We ask at which share of In replaced by Ga the Debye temperature of InP (zinc blende) reaches 421.64 K, within 7.00 K, and answer with PET-MAD-S 1.6+D3(BJ) calculations in UPET 0.3.1. The answer has to come from a fixed set of settings, because runs are possible only at 0, 25, 50, 75 and 100 %.

A first calculation at 25 % gives 317.25 K. That is too low, and one run does not show which way to go, so we try 0 %. It gives 283.02 K. This step takes us further from the target, so we try 75 % on the opposite side. It gives 381.26 K. We are moving toward the target, but too slowly. A run further on, at 100 %, gives 422.45 K. We are now within the tolerance, so no further run is needed. The search takes four runs in total.